At which strain along [11-20] under uniaxial stress would the mean nearest-neighbour distance of LaCrGe3 (P6_3/mmc) come to 2.608 Å, within 0.002 Å? This was determined by PBE calculations in Quantum ESPRESSO. Runs were possible only at the following settings: -3, -1.5, 0, +1.5 and +3 %.

At 0 %, the first run gave 2.637 Å. The run left the value too high. As stretching a crystal usually moves its atoms apart, the setting was moved to −1.5 %, and the result was 2.622 Å. Following a straight line through the last two points, the target was expected at about −2.9 %. The next run, at −3 %, gave 2.608 Å. The result lay close enough to the target of 2.608 Å, so the search stopped here.

The complete set of runs, in the order they were submitted, is given in the table that follows.

```
strain (%)  mean nearest-neighbour distance (Å)
0                                         2.637
−1.5                                      2.622
−3                                        2.608
```